### A target bulk modulus among crystals of three elements

The aim is to find, among 10 crystals of three elements, one with a bulk modulus of 86 GPa, within 6 GPa. Candidates are calculated one by one with PET-OMat-S in UPET. The table lists the volume per atom of each candidate, taken from earlier calculations.

```
candidate	volume per atom (Å³)
TiGa2Ag (P-6m2)	16.83
PdPtF6 (R-3)	13.93
NbNi4Sn (F-43m)	13.30
K8SeS3 (Pm-3m)	35.73
AlBAs2 (P-4m2)	18.58
WP2O8 (Pnnm)	14.10
NiAuPd2 (P3m1)	15.01
ScAl8Co4 (I4/mmm)	13.90
Sc7InN8 (C2/m)	11.71
LiGa2Ir (Heusler)	14.21
```

Earlier results for crystals of three elements show that those with a larger volume per atom mostly have a lower bulk modulus. This guides the choice of candidate.

1. LiGa2Ir comes first. Its bulk modulus is 124 GPa.
2. Too high. Next comes TiGa2Ag, with a larger volume per atom of 16.83 Å³. Result: 94 GPa.
3. A linear estimate from the last two results gives a volume per atom of about 17.53 Å³. The closest remaining candidate is AlBAs2, with 18.58 Å³. It gives 90 GPa.

A match. Search finished after three runs.